# Finding the thickness of a film with (110) faces that gives Sr2SeS (P4/mmm) the wanted band gap

This search looks for the thickness of a film with (110) faces that gives Sr2SeS (P4/mmm) a band gap of 2.88 eV, within 0.01 eV. All runs use r2SCAN in VASP. The available settings are 6.2, 9.3, 12.4 and 15.5 Å, and no others can be run.

The first result, at 15.5 Å, is 2.80 eV. The first run already used the setting at one end of the range, and the result came out too low. That leaves only the settings on one side, so the next run uses 12.4 Å, which gives 2.84 eV. That moved in the right direction, just not far enough. The next run is at 6.2 Å, with a result of 3.09 eV. Since the target falls between 6.2 Å and 12.4 Å, the next run is at 9.3 Å, in between. The result is 2.89 eV. With that, the result is inside the tolerance and no further runs are needed.